### Locating a prescribed band gap within a set of crystals of space group P3m1

The question is which of 11 crystals of space group P3m1 has a band gap of 0.4 eV, to within 0.1 eV. Candidates are calculated one after the other with optB88-vdW in CP2K. The atomic positions and cell shapes had been optimised with PBE in advance.

The mean atomic mass is already known for every candidate. The table below lists it.

| candidate | mean atomic mass (u) |
|---|---|
| Si3GeSnC3 | 39.0 |
| Si4SnC5 | 29.1 |
| CdPbTe2 | 143.7 |
| AlGaBN3 | 24.9 |
| HfSi4C5 | 35.1 |
| Al6Sb2As3P | 55.1 |
| TaSbC2 | 81.7 |
| W3Mo5N8 | 71.5 |
| InAg | 111.3 |
| Al3As2P | 43.6 |
| YAl4BN6 | 24.3 |

In crystals of space group P3m1, the band gap and the mean atomic mass have mostly varied in opposite directions in earlier results. The search relies on this tendency when choosing candidates.

First, TaSbC2 is examined. Its band gap is 0.0 eV. The target lies above this value. The next crystal should have a lower mean atomic mass, and W3Mo5N8, at 71.5 u, is chosen. Its result is 0.0 eV. The value falls short of the target, so the search moves to a lower mean atomic mass. The next candidate, Al6Sb2As3P, has 55.1 u. It yields 0.4 eV. With this result the sought crystal is found. The search is complete.